## Matching a required transverse speed of sound within crystals of the Cu3Au type

The question is which of these 16 crystals of the Cu3Au type has a transverse speed of sound of 2.03 km/s, within 0.09 km/s. The transverse speed of sound is calculated with PET-OMAD-S in UPET, one candidate at a time. Here is the mean nearest-neighbour distance of each candidate, taken from earlier calculations:

\begin{tabular}{lr}
\hline
candidate & mean nearest-neighbour distance (Å) \\
\hline
ZnAg3 & 2.822 \\
Zn3Au & 2.738 \\
LiPd3 & 2.697 \\
Pt3Rh & 2.744 \\
RhRu3 & 2.664 \\
CaTl3 & 3.367 \\
MgAg3 & 2.882 \\
Pt3Pb & 2.877 \\
LaHg3 & 3.306 \\
Ni3Pb & 2.654 \\
Sc3In & 3.151 \\
LuAl3 & 2.938 \\
Ir3Ru & 2.696 \\
Pd3Ir & 2.725 \\
Au3Rh & 2.827 \\
Ag3Pb & 3.012 \\
\hline
\end{tabular}

In earlier results for crystals of the Cu3Au type, the mean nearest-neighbour distance and the transverse speed of sound mostly move in opposite directions. A larger mean nearest-neighbour distance therefore points to a lower transverse speed of sound, and that guides the choice.

The first candidate is Ni3Pb, with a transverse speed of sound of 2.25 km/s. The result is above the target, so I moved to a crystal with a larger mean nearest-neighbour distance, namely LiPd3 at 2.697 Å. It gives 2.34 km/s. This run on LiPd3 did not follow the expected trend, so the mean nearest-neighbour distance is not the only thing that counts. The search continues. To bring the value down, the next candidate has a larger mean nearest-neighbour distance: Pt3Rh (2.744 Å). The result is 2.09 km/s. This is close enough to 2.03 km/s, and the search ends here after three runs.